**Selecting from films that contain sulfur by electron affinity**

Runs with HSE06@PBE in GPAW are used to find a crystal with an electron affinity of 4.03 eV, within 0.10 eV. There are 13 films that contain sulfur to choose from, and they are calculated one at a time. The crystal structures had been relaxed with r2SCAN before these calculations.

Earlier calculations give the band gap for every candidate. They are listed below.

```
candidate       crystal structure    film  band gap (eV)
Pb4TeSeS2(100)               C2/m  14.0 Å           1.71
BaNa2S2(11-20)              P-3m1   6.8 Å           2.94
KAuS(100)                    Cmcm  15.7 Å           2.95
RbKS3(100)                 Cmc2_1  14.7 Å           2.41
Pb2SeS(11-20)                R-3m   8.6 Å           1.80
Cd5Se2S3(010)                  Cm   4.2 Å           2.88
MgZn4S5(100)                 Imm2   3.8 Å           4.14
Li2S(110)            antifluorite   8.1 Å           4.52
Cd6TeS5(100)                   C2  12.6 Å           2.05
InAgS2(110)                 I-42d   8.4 Å           2.25
CdBiS2Br(100)                C2/m  19.9 Å           1.68
Cd2HgTe2S(010)               Imm2   4.5 Å           1.87
CdS(10-10)               wurtzite  14.3 Å           2.23
```

Within films that contain sulfur, the electron affinity is mostly smaller where the band gap is larger. This rule from earlier results directs the search. A first calculation for KAuS(100) yields an electron affinity of 2.08 eV. The result is too low. So the search turns to a smaller band gap. The choice is CdBiS2Br(100), at 1.68 eV. Its result is 3.94 eV. The target of 4.03 eV is reached within the tolerance. This crystal is the answer, found after two runs.